The task is to find, among 10 crystals that contain rhodium, a crystal whose maximum instantaneous d-shell moment is 1.1 μB, within 0.1 μB. Each candidate is calculated in turn with PBEsol+DMFT as implemented in w2dynamics 1.1.5 on the bands of Quantum ESPRESSO 7.5. All structures used here were relaxed beforehand with PBEsol. DMFT describes the paramagnet at 600 K. Values of the maximum lasting d-shell moment are already available for all candidates from earlier calculations and are summarized in the following table.

| candidate | max. lasting moment of a d shell (μB) |
|---|---|
| CaRh2O6 (P-31m) | 0.4 |
| TiMnRhGe (F-43m) | 0.1 |
| MnInNiRh (Pmmm) | 3.8 |
| Co3Rh (Cu3Au type) | 0.7 |
| FeRh2S4 (C2/m) | 0.8 |
| MnCoRhGe (F-43m) | 3.6 |
| MnRh2Si (I4/mmm) | 3.8 |
| FeRh2Se4 (P-1) | 1.3 |
| Li2GaRh (F-43m) | 0.0 |
| FeRh2Te4 (P-1) | 1.2 |

Among crystals that contain rhodium, a larger maximum lasting d-shell moment has mostly gone together with a larger maximum instantaneous d-shell moment in earlier results, and the choice of candidates is guided by this.

For CaRh2O6, the first candidate, the maximum instantaneous d-shell moment comes out as 1.5 μB. The result lies above the target. Moving to a smaller maximum lasting d-shell moment, we calculate Li2GaRh (maximum lasting d-shell moment 0.0 μB) and find 1.1 μB. The search thus ends with this crystal, which meets the target within the tolerance.